**A search over crystals that contain germanium for a given effective hole mass**

Using HSE06 in VASP 6.6.1, the effective hole mass of 12 crystals that contain germanium is calculated one at a time until one comes to 1.976 mₑ, within 0.060 mₑ. Before these calculations, the structures had been relaxed with r2SCAN.

For reference, these are the minimum direct gaps of the candidates, known from earlier calculations:

<table>
<tr><th>candidate</th><th>structure</th><th>minimum direct gap (eV)</th></tr>
<tr><td>Si2GeSn3N8</td><td>Cm</td><td>2.40</td></tr>
<tr><td>ZnCuAgGeS4</td><td>I-4</td><td>1.58</td></tr>
<tr><td>Ge8Te4SeS3</td><td>R-3m</td><td>0.50</td></tr>
<tr><td>ZrHf2GeO8</td><td>C2/m</td><td>4.06</td></tr>
<tr><td>ZrSi2GeO8</td><td>Pm</td><td>3.20</td></tr>
<tr><td>MgCu2GeTe4</td><td>I-4</td><td>0.82</td></tr>
<tr><td>CaCu2GeTe4</td><td>I-4</td><td>0.74</td></tr>
<tr><td>HfSi2GeO8</td><td>Pm</td><td>3.71</td></tr>
<tr><td>CdCu2GeTe4</td><td>I-4</td><td>0.55</td></tr>
<tr><td>NbRhGe</td><td>half-Heusler</td><td>1.73</td></tr>
<tr><td>HfNiGe</td><td>half-Heusler</td><td>1.70</td></tr>
<tr><td>TiSi2GeO8</td><td>Pm</td><td>3.00</td></tr>
</table>

Earlier results for crystals that contain germanium show that those with a larger minimum direct gap mostly have a larger effective hole mass, so I used that to guide the choice. The first calculation, for MgCu2GeTe4, gave 0.207 mₑ. The result lies below the target. The next candidate was ZrHf2GeO8, with a larger minimum direct gap of 4.06 eV, and it gave 1.937 mₑ. Since that is close enough to 1.976 mₑ, this crystal is the one the search was meant to find, and the search ends after two runs.